The target was a minimum direct gap of 6.367 eV, within 0.200 eV, among 12 crystals that contain fluorine. Calculations used PBEsol in ABINIT, one candidate at a time. The volume per atom of each candidate was known from earlier calculations and is listed below.

```
candidate	structure	volume per atom (Å³)
CsRbClF	P4/mmm	33.469
CsKClF	P4/mmm	32.182
KNaF2	R-3m	15.523
SrF2	fluorite	15.889
LiMgF3	cubic perovskite	11.630
KBrF4	I4/mcm	17.744
Rb2HgF4	I4/mmm	20.488
MgF2	fluorite	10.063
Rb2SnF6	Fm-3m	18.936
KNa2ScF6	Fm-3m	17.532
CsPbF3	cubic perovskite	22.352
YF3	ReO3 type	20.311
```

For crystals that contain fluorine, earlier results indicated that the minimum direct gap was mostly smaller when the volume per atom was larger. Candidates were picked on that basis.

Candidate 1, CsPbF3, gave a minimum direct gap of 2.626 eV.

The result lay below the target. The next candidate, MgF2, had a smaller volume per atom (10.063 Å³) and gave 6.884 eV.

A linear estimate from the last two results placed the target near a volume per atom of 11.555 Å³. The closest candidate left was LiMgF3, at 11.630 Å³, which gave 6.359 eV.

With this result inside the tolerance, the crystal was identified and no further candidates were examined. The search used three runs.